Which biaxial strain in its plane gives MoTeSe (single layer) the band gap we want?

At which biaxial strain in its plane does the band gap of MoTeSe (single layer) reach 1.194 eV, to within 0.008 eV? Calculations with LDA in FLEUR can answer that. The structures themselves come from an earlier relaxation with PBE. Not every setting is open to calculation. Runs can be carried out at 0, +0.5, +1 and +1.5 % only.

To begin with, a calculation at 0 % yields 1.285 eV. With the first run at a limit of the range and its value too high, the remaining candidates all lie on one side. Trying +0.5 % next gives 1.240 eV. A linear estimate puts the target at about +1.01 %. With +1 % as the closest available setting, the calculation returns 1.197 eV. With that, the target of 1.194 eV is met within the tolerance after three runs.